### In-plane stress of RbYS2 (R-3m) as a function of biaxial strain in the (11-20) plane

For RbYS2 (R-3m), the biaxial strain in the (11-20) plane is sought at which the in-plane stress equals 1.9 GPa, with a tolerance of 0.2 GPa. The values are obtained from calculations with PBEsol in SIESTA. Calculations can be performed only at the following settings: -2, -1, +1 and +2 %.

A first calculation is carried out at -1 % and returns -1.0 GPa.

It is known that more stretching needs more tensile stress. As the value at this stage is too low, the search proceeds to +2 %, which gives 1.9 GPa.

The result is therefore close enough to the target of 1.9 GPa, and the search ends after two runs.